Target: a density of 4.529 g/cm³ for CaSnB2O6 (R-3), within 0.020 g/cm³. To get there, the pressure is changed and each run is calculated in GPAW with PBE. The available settings are 0, 4, 8, 12 and 16 GPa, and no others can be run.

The first setting tried is 0 GPa, which gives 4.036 g/cm³.

Pressure raises the density. With the value too low, that points to 4 GPa as the next setting. Result: 4.176 g/cm³.

The last step went the right way but not far enough. Further on, at 12 GPa, the value is 4.414 g/cm³.

Drawing a straight line through the two latest results points to roughly 15.9 GPa. At 16 GPa, the nearest setting, the value is 4.519 g/cm³.

Close enough to 4.529 g/cm³. Stopped after four runs.